Calculations with PET-OMat-S in UPET 0.3.1 are used to find the pressure that brings the lattice parameter c of Y2SeO2 (I4/mmm) to 11.95 Å, within 0.02 Å. Calculations can be done at 0, 1.5, 3 and 6 GPa and at no other setting.

The first run, at 6 GPa, gives 11.77 Å. It is known that pressure usually shortens the lattice parameters. With the current value too low, the search continues at 1.5 GPa, which yields 12.04 Å. A straight line through the two latest results crosses the target near 3.0 GPa. The closest available setting is 3 GPa, and it yields 11.95 Å. This agrees with 11.95 Å to within the tolerance, and the search is complete.